Biaxial strain in the (0001) plane as a means to set the minimum direct gap of Al2Ga3InAs6 (P31m)

The aim here is to find the biaxial strain in the (0001) plane that gives Al2Ga3InAs6 (P31m) a minimum direct gap of 0.483 eV, within 0.010 eV. All runs use PBE+D3(BJ), in VASP 6.6.1. Before these calculations, the structures were relaxed with PBEsol. The calculations cover only the settings -0.8, 0, +0.8 and +1.6 %.

The first run, at +0.8 %, gives 0.399 eV. This is too low. One run does not show which way to go. So a second run is made at 0 %. It gives 0.481 eV. This lies close enough to the target of 0.483 eV. The search stops after two runs.